Calculations with ABINIT at the LDA level are applied to 8 crystals that contain bismuth, one at a time, to find a crystal whose density of states near the Fermi level is 0.123 states/eV per atom within 0.010 states/eV per atom.

Earlier calculations provide the mean nearest-neighbour distance for every candidate, as summarised below.

| candidate | mean nearest-neighbour distance (Å) |
|---|---|
| MgAgBi | 2.8417 |
| CaAuBi | 2.9292 |
| MgNiBi | 2.6470 |
| MgCuBi | 2.7121 |
| InNiBi | 2.7176 |
| MgPdBi | 2.7591 |
| LiMgBi | 2.7682 |
| InIrBi | 2.7886 |

Earlier results for crystals that contain bismuth show that those with a larger mean nearest-neighbour distance mostly have a lower density of states near the Fermi level, and this trend guided the choice of candidates.

Beginning with MgNiBi, one obtains a density of states near the Fermi level of 0.462 states/eV per atom. Because the last value is too high, MgAgBi is chosen next for its larger mean nearest-neighbour distance of 2.8417 Å, yielding 0.207 states/eV per atom. Joining the last two results by a straight line suggests a mean nearest-neighbour distance near 2.9058 Å. The nearest remaining candidate is CaAuBi, with 2.9292 Å, for which the result is 0.116 states/eV per atom. This crystal is therefore the one that was sought, and the search ended there.